Looking for the strain along [100] under uniaxial stress that gives Li4BrCl3 (Cmmm) a volume per atom of 17.10 Å³ (within 0.01 Å³). Using PET-OMAD-S in UPET 0.3.1. The available settings are -3, -2, -1 and 0 %. Nothing in between can be run.

Run 1, at -3 %, gives 16.89 Å³. Value too low at this point. Stretching a crystal usually gives it more volume, so we try -1 % next. The run gives 17.09 Å³. This meets the target of 17.10 Å³. Done after two runs.